We search 15 crystals that contain aluminium for one with a bulk modulus of 185.9 GPa, within 5.0 GPa, computing candidates one by one with PBE in the unnamed code.

Known values of the formation energy, taken from earlier calculations, are given for all candidates in the table.

| candidate | structure | formation energy (eV/atom) |
|---|---|---|
| AlInO3 | C2/m | -2.24 |
| YAlP2 | P3m1 | -0.74 |
| AlGa2SbAs2 | P3m1 | -0.27 |
| NbAl5 | P6_322 | -0.21 |
| Al3In3SbAs2P3 | Pm | -0.33 |
| K2NaAlAsP | Ima2 | -0.57 |
| YScAlN3 | C2/c | -1.38 |
| ScAl2GaO6 | R3 | -2.77 |
| Al8CoCuRu2 | P4/mmm | -0.40 |
| Al6Sb3As2P | P31m | -0.30 |
| YScAl2O6 | P-3m1 | -3.21 |
| Al2GaN3 | P3m1 | -1.06 |
| LaScAl2O6 | P2_1/c | -3.06 |
| AlGa2In3As3P3 | P31c | -0.28 |
| Al2In4As5P | P1 | -0.32 |

Earlier results for crystals that contain aluminium show that those with a higher formation energy mostly have a lower bulk modulus. This guides the choice of candidates. First up is YAlP2: 60.1 GPa. Since the result falls short, the next pick has a lower formation energy: LaScAl2O6 at -3.06 eV/atom, yielding 113.5 GPa. Too low. Moving to a lower formation energy, we try YScAl2O6 (-3.21 eV/atom) and get 181.9 GPa. The search is therefore over: this crystal meets 185.9 GPa.